This search targets a maximum zone-centre phonon frequency without LO shift of 653 cm⁻¹, within 3 cm⁻¹, for ZrO2 (P4_2/nmc), varying the biaxial strain in the (110) plane. All runs use PBE in Quantum ESPRESSO. Calculations are available only at the following settings: -3.6, -2.4, -1.2 and 0 %.

A first calculation at 0 % gives 618 cm⁻¹. The first run used the extreme setting at one end of the available range, and its value was already too low. Only settings on one side of it could therefore raise the value, and the next run used -2.4 %, which gave 653 cm⁻¹. This is within the tolerance, and the search was stopped after two runs.